Calculations with PET-OMat-S in UPET are used to find the thickness of a film with (010) faces at which the mean nearest-neighbour distance of MgCd3Se2S2 (Cm) comes to 2.523 Å, within 0.002 Å. Only the settings 4.2, 6.3, 8.4 and 10.5 Å are available for runs.

The search starts at 8.4 Å, with a result of 2.512 Å. The value is too low, but one run alone does not show the direction. A run at 4.2 Å follows and gives 2.478 Å. The value moved away from the target, so the search turns to 10.5 Å, on the other side, which gives 2.524 Å. The result lies within the tolerance, and the search stops here.